## Screening crystals of space group R-3m for a specified density

Which of 14 crystals of space group R-3m has a density of 5.901 g/cm³, within 0.200 g/cm³? The density is calculated with PBEsol in the unnamed code, one candidate at a time.

For all candidates the mean atomic mass is known and listed below.

```
candidate   mean atomic mass (u)
GaAgO2                      52.4
ScVN2                       31.0
Zr2V3N5                     40.5
YAuS2                       87.5
Y4InN5                      54.0
CaGe2                       61.8
Ca6As3P                     49.6
HfPd3                      124.4
Mg8Te3Se4S                  57.8
BaPt4O8                     80.4
RbCd4As3                    95.0
Cd4TeS3                     84.2
CdPb6Se7                   136.3
Mg2SeS                      39.9
```

For crystals of space group R-3m, earlier results link a higher mean atomic mass to a higher density in most cases. The choice follows this rule.

HfPd3 is calculated first and gives 13.340 g/cm³.

Too high. Next is a crystal with a lower mean atomic mass: ScVN2, at 31.0 u. It gives 5.385 g/cm³.

Drawing a straight line through the two most recent results points to a mean atomic mass of roughly 37.1 u. Among the candidates left, Mg2SeS lies closest, at 39.9 u, and its calculation returned 3.527 g/cm³.

Contrary to the rule of thumb, the result for Mg2SeS moved away from the target, which shows that mean atomic mass is not all that counts. Since the value falls short of the target, CaGe2 follows, with a higher mean atomic mass of 61.8 u. It yields 4.385 g/cm³.

The last two results, joined by a straight line, suggest a mean atomic mass of about 100.5 u. The nearest candidate still available is RbCd4As3 at 95.0 u. It gives 5.967 g/cm³.

The result is within the tolerance. This crystal is the one sought, found after five runs.